### Screening of crystals that contain potassium for minimum direct gap

Which of 14 crystals that contain potassium has a minimum direct gap of 1.7 eV, within 0.2 eV? The minimum direct gap is calculated for one candidate at a time with WC in FLEUR. Structures had previously been relaxed with r2SCAN.

The candidates, with their known mean atomic mass:

| candidate | mean atomic mass (u) |
|---|---|
| KAuSe (Cmcm) | 105 |
| KNbO3 (R-3) | 36 |
| K2Cu2TeSe (P4mm) | 69 |
| KCaF3 (cubic perovskite) | 27 |
| KSnSb (P6_3mc) | 93 |
| KSnAs (P6_3mc) | 78 |
| CsKF2 (P4/mmm) | 53 |
| K3Sb (Fm-3m) | 60 |
| KYSn2O6 (Fm-3m) | 46 |
| K3Sb (P6_3/mmc) | 60 |
| KTaO3 (cubic perovskite) | 54 |
| KGeI3 (R3m) | 98 |
| K3LiO2 (Pn-3m) | 26 |
| K2TaBiO6 (Fm-3m) | 56 |

Among crystals that contain potassium, a higher mean atomic mass has mostly gone with a smaller minimum direct gap in earlier results. The choice of candidates follows this rule. KCaF3 is taken first and gives 6.5 eV. Too high, so the search turns to a higher mean atomic mass, choosing KSnSb (93 u), which gives 0.4 eV. A straight line through the last two results puts the target at a mean atomic mass of about 79 u. Of those left, KSnAs comes nearest (78 u) and gives 0.5 eV. To raise the result, K3Sb (Fm-3m), with a lower mean atomic mass of 60 u, is calculated next: 0.8 eV. Too low, so the search turns to a lower mean atomic mass, choosing KYSn2O6 (46 u), which gives 1.6 eV. This crystal is therefore the one sought, and the search ends.